Goal: among 10 sheets that contain copper, find one with an energy above the bulk of 0.81 J/m² (tolerance 0.01 J/m²). Each candidate is calculated separately in VASP 6.6.1 at the PBE+D3(BJ) level. Earlier calculations give the layer spacing of each candidate:

| candidate | form | layer spacing (Å) |
|---|---|---|
| CuTe | 2 layers | 6.8057 |
| Ni3CuI8 | 2 layers | 6.4407 |
| CuI | 2 layers | 7.1184 |
| Al2CuS4 | 2 layers | 11.8907 |
| CuAgI2 | 2 layers | 6.2104 |
| CuAuO4F2 | 2 layers | 4.2326 |
| MgCuBr3Cl | 2 layers | 6.1302 |
| Cu2TeSe2S2 | 2 layers | 5.4514 |
| GaCuBr4 | 3 layers | 6.1078 |
| Mg3CuCl8 | 2 layers | 5.8422 |

Choice of candidate uses a trend from earlier results: among sheets that contain copper, those with a larger layer spacing mostly have a higher energy above the bulk. First candidate: CuTe, with an energy above the bulk of 0.59 J/m². To bring the value up, CuI is chosen (layer spacing 7.1184 Å, larger). Result: 0.34 J/m². The result for CuI moved away from the target, against the rule of thumb. So the layer spacing is not all that counts. To bring the value up, Al2CuS4 is chosen (layer spacing 11.8907 Å, larger). Result: 0.81 J/m². Match found. The search ends with this crystal.